Using r2SCAN in the unnamed code, we calculate the minimum optical phonon frequency of ZrSiC2 (P6_3mc) at several settings of the strain along [0001] under uniaxial stress, looking for the one that gives 19.3 cm⁻¹ within 0.6 cm⁻¹. Runs are available at -2.25, -1.5, -0.75 and 0 % and at no other settings.

Starting at -2.25 %, the calculation returns 29.9 cm⁻¹. The value from the first run, made at the end of the range, is too high. The remaining settings all lie on one side, so -1.5 % comes next. It yields 26.1 cm⁻¹. A straight line through the last two runs reaches the target at about -0.16 %. The nearest available setting is 0 %, which gives 18.9 cm⁻¹. This is within the tolerance of the target, so the search ends here after three runs.